# Finding a target ionisation energy among films with (11-20) faces

Our goal is an ionisation energy of 5.87 eV, within 0.07 eV, among 13 films with (11-20) faces. We compute the ionisation energy of one candidate after another with r2SCAN in VASP. The structures come from an earlier relaxation with PBE.

We already know the band gap of each candidate from previous calculations. The values are as follows.

```
candidate           crystal structure                    film  band gap (eV)
GeTe(11-20)                       R3m                  10.6 Å          0.781
TaSiC2(11-20)                     R3m                   6.4 Å          0.308
Zn4CdSe5(11-20)                   R3m                   4.1 Å          2.652
LuF3(11-20)                     P-3m1                   7.7 Å          7.492
KCaCO3F(11-20)                  P-6m2                   5.2 Å          4.618
LiO(11-20)                   P6_3/mmc                   7.9 Å          2.442
YAlN2(11-20)                      R3m                   6.8 Å          1.772
SnPb2SeS2(11-20)                 P3m1                   6.4 Å          0.636
LaYO3(11-20)                     P3m1                   9.5 Å          3.291
Al2Ga2InAs5(11-20)                R3m                   4.1 Å          2.032
AlB2P3(11-20)                    P3m1                   8.5 Å          0.710
In5As2P3(11-20)                   R3m                   4.3 Å          2.015
Mg2Zn8Te5S5(11-20)                  –  8 Å, Te at the surface          2.772
```

For films with (11-20) faces, earlier results link a larger band gap to a higher ionisation energy in most cases. We let this steer the search.

1. The first candidate is AlB2P3(11-20). It gives 5.38 eV.
2. The result falls short, so we pick YAlN2(11-20), whose band gap is larger at 1.772 eV. We obtain 3.62 eV.
3. Contrary to the rule of thumb, YAlN2(11-20) takes us further from the target. Clearly, the band gap is not all that counts. We need a higher value, so we choose KCaCO3F(11-20), with a larger band gap of 4.618 eV. Its result is 5.91 eV.

That value matches the target, 5.87 eV, and the search ends after three runs.